We want to find the biaxial strain in the (001) plane at which the in-plane stress of NbWSi2Ge2 (C2/m) reaches 5.93 GPa, within 0.60 GPa. We answer this with calculations using PBEsol in GPAW 26.7.0. The runs are limited to -1.6, -0.8, +0.8 and +1.6 %.

The first run is at +0.8 %. It gives 3.13 GPa.

It is known that more stretching needs more tensile stress. The current value is too low, so the next setting was +1.6 %. This run gave 6.13 GPa. This is within the tolerance of the target, so the search ends.